Among 10 crystals that contain nickel, one was sought whose density came to 6.507 g/cm³, to within 0.200 g/cm³. The candidates were calculated one by one with CHGNet 0.3.0, using the chgnet package. For every candidate, the mean atomic mass had been known beforehand. The values are given below.

| candidate | mean atomic mass (u) |
|---|---|
| NiPd (P-3m1) | 82.6 |
| NiSnPF (P4/mmm) | 56.8 |
| NiSi (P4/mmm) | 43.4 |
| CaCoNiP2 (I-4m2) | 43.9 |
| Y3Ni13B2 (P6/mmm) | 58.4 |
| CoNiGe2 (Pmc2_1) | 65.7 |
| Mg3NiO4 (Pm-3m) | 24.5 |
| Ni2CuO4 (spinel) | 35.0 |
| NiCu (P-3m1) | 61.1 |
| ZnCo3Ni3Pd (P4mm) | 65.6 |

In choosing among the candidates, use was made of earlier results for crystals that contain nickel: those with a higher mean atomic mass had mostly shown a higher density.

Starting with Mg3NiO4, the calculation gave 4.265 g/cm³.

As the value was below the target, NiSi was calculated next, having a higher mean atomic mass, 43.4 u. It gave 6.467 g/cm³.

This crystal matched the target, and the search was complete after two runs.